# The formation energy across crystals that contain magnesium and the crystal closest to a target

Which of these 11 crystals that contain magnesium has a formation energy of -2.1176 eV/atom, within 0.0900 eV/atom? We calculate the formation energy one candidate at a time with MACE-MPA-0 in MACE.

Here is the mean atomic mass of every candidate, which we know beforehand.

```
candidate            mean atomic mass (u)
MgSb2O6 (Cmmm)                      40.42
Mg5ZnO6 (Cm)                        23.57
MgZn3O4 (I-42m)                     35.56
Mg2Co3Ni3C2 (P-4m2)                 42.55
MgSc2HfO6 (R3)                      38.87
Mg2PbP2 (P-4m2)                     63.55
Y2Mg3Bi4 (P-43m)                   120.74
MgZnO2 (Cm)                         30.42
MgAg2SiO4 (I-4)                     41.52
Mg2Ge2Te3Se3 (Cm)                   81.36
MgZnHg2Se4 (Pmm2)                  100.84
```

The choice follows a trend seen for crystals that contain magnesium. Earlier results show that a higher mean atomic mass mostly comes with a higher formation energy. For MgZnHg2Se4, the first candidate, the formation energy is -0.5827 eV/atom. That is too high, so the next pick has a lower mean atomic mass: Mg2PbP2, at 63.55 u. It gives -0.2768 eV/atom. Mg2PbP2 broke the pattern and moved away from the target. Mean atomic mass is only a guide, and we continue the search. Since that is too high, we choose Mg5ZnO6, with a lower mean atomic mass of 23.57 u, and obtain -2.5783 eV/atom. Drawing a line through the last two points, the target sits near a mean atomic mass of 31.57 u. MgZnO2 comes closest with 30.42 u and gives -2.1728 eV/atom. That is close enough to -2.1176 eV/atom. This crystal is the answer, and the search took four runs.